For TaRuWMo (F-43m), the aim is a Fermi velocity of 3.855 ×10⁵ m/s, within 0.020 ×10⁵ m/s. The question is what biaxial strain in the (001) plane gets there, and PBEsol calculations in GPAW 26.7.0 answer it. Here the choice is restricted: a run can be set up at 0, +1, +2 and +3 %, but nowhere else.

At +3 %, the starting point, the result is 3.555 ×10⁵ m/s. A shortfall at the very edge of the range tells us where not to look. The search therefore continues on the one remaining side with +1 %, which returns 3.848 ×10⁵ m/s. Close enough: the search is complete.